## A screen of crystals of space group I422 that contain tellurium by volume per atom

Which of 9 crystals of space group I422 that contain tellurium has a volume per atom of 28.7 Å³, within 0.3 Å³? The volume per atom was calculated for one candidate at a time with PBEsol in GPAW 26.7.0. The table below lists the mean atomic mass of each candidate, which is already known.

```json
[
  {"candidate": "NaCuB2Te4", "mean atomic mass (u)": 77.32},
  {"candidate": "GaIn3Te4", "mean atomic mass (u)": 115.57},
  {"candidate": "Al3GaTe4", "mean atomic mass (u)": 82.63},
  {"candidate": "Zr2WMoTe16", "mean atomic mass (u)": 125.19},
  {"candidate": "BaAl2Te4", "mean atomic mass (u)": 100.24},
  {"candidate": "NaLiIn2Te4", "mean atomic mass (u)": 96.25},
  {"candidate": "KNaGa2Te4", "mean atomic mass (u)": 88.99},
  {"candidate": "NaAgB2Te4", "mean atomic mass (u)": 82.86},
  {"candidate": "NaAuB2Te4", "mean atomic mass (u)": 94.00}
]
```

In earlier results for crystals of space group I422 that contain tellurium, crystals with a higher mean atomic mass have mostly shown a larger volume per atom. This observation is used to choose among the candidates.

The value obtained for NaAgB2Te4, the starting candidate, is 22.3 Å³.

To raise the result, a candidate with a higher mean atomic mass is needed. BaAl2Te4, at 100.24 u, gives 34.0 Å³.

Linear estimate from the last two points: target at a mean atomic mass of about 92.37 u. Closest remaining candidate: NaAuB2Te4, at 94.00 u. Result: 22.1 Å³.

Linear estimate from the last two results: a mean atomic mass of about 97.46 u. The closest remaining candidate is NaLiIn2Te4, at 96.25 u. It gives 28.9 Å³.

Since the value is within the tolerance, this crystal is identified as the one sought, and no further candidates need to be examined.